## Which of the crystals that contain rhodium has the wanted elastic constant C11

We look among 12 crystals that contain rhodium for one whose elastic constant C11 is 258 GPa, to within 9 GPa. Each candidate is calculated separately with PBE in GPAW. Here is the volume per atom of each candidate, known from earlier calculations:

| candidate | structure | volume per atom (Å³) |
|---|---|---|
| ZnRhIrGe | F-43m | 14.1 |
| HfRh3 | Cu3Au type | 15.4 |
| TaCo2Rh | P4/mmm | 13.0 |
| MnRh | CsCl type | 14.0 |
| Pd3Rh | Cu3Au type | 15.0 |
| MgRh | CsCl type | 15.3 |
| Y2ZnRh | P4/mmm | 21.5 |
| NbRh3 | Cu3Au type | 14.8 |
| FeRh | CsCl type | 13.7 |
| Rh3Ge | Cu3Au type | 14.3 |
| CoRh | WC type | 12.9 |
| CuRh2Sn | Heusler | 15.1 |

For crystals that contain rhodium, earlier results point one way: a larger volume per atom mostly comes with a lower elastic constant C11. The choice of candidate follows this.

1. First candidate: Pd3Rh. Its elastic constant C11 comes out at 241 GPa.
2. Since that is too low, we pick a crystal with a smaller volume per atom, namely Rh3Ge at 14.3 Å³. It gives 247 GPa.
3. A straight line through the last two results puts the target at a volume per atom of about 13.0 Å³. Of the candidates left, TaCo2Rh comes nearest, at 13.0 Å³, and gives 388 GPa.
4. Join the last two results with a straight line and the target falls at a volume per atom near 14.2 Å³. We take ZnRhIrGe, with 14.1 Å³, and get 237 GPa.
5. A linear estimate puts the required volume per atom at about 13.9 Å³. Among the remaining crystals MnRh, at 14.0 Å³, is nearest. Its result is 264 GPa.

That settles it. This crystal is the one looked for.